# Finding the biaxial strain in the (001) plane that gives TaAl6Cu2Mo2 (Cm) a wanted volume per atom

At which biaxial strain in the (001) plane does the volume per atom of TaAl6Cu2Mo2 (Cm) reach 15.033 Å³, within 0.020 Å³? We answer this with PBE calculations in VASP. Keep in mind that runs can be done at -1.6, -0.8, 0, +0.8 and +1.6 % and nowhere in between.

At -0.8 %, the first result is 14.913 Å³. So far the result is too low. We know that stretching a crystal usually gives it more volume, so we move to +0.8 % and get 15.158 Å³.

Draw a straight line through the last two results: it hits the target near -0.02 %. The nearest setting we can use is 0 %, and it gives 15.036 Å³. This meets the target within the tolerance, and the search ends.